## Finding the biaxial strain in the (110) plane that gives Cd3Pb3Se4S2 (P4mm) a chosen mean nearest-neighbour distance

The question is which biaxial strain in the (110) plane brings the mean nearest-neighbour distance of Cd3Pb3Se4S2 (P4mm) to 2.7875 Å, within 0.0020 Å. Runs with r2SCAN in VASP 6.6.1 are used to find it. Runs could be carried out at -1.6, -0.8, 0, +0.8 and +1.6 % and at no other setting.

A first calculation is made at 0 %. It yields 2.7805 Å.

The value obtained so far was too low. It is known that stretching a crystal usually moves its atoms apart. The next run therefore used +0.8 %, on the side this points to. It gave 2.7878 Å.

The target was 2.7875 Å, and this result lies within the tolerance. The search therefore ends.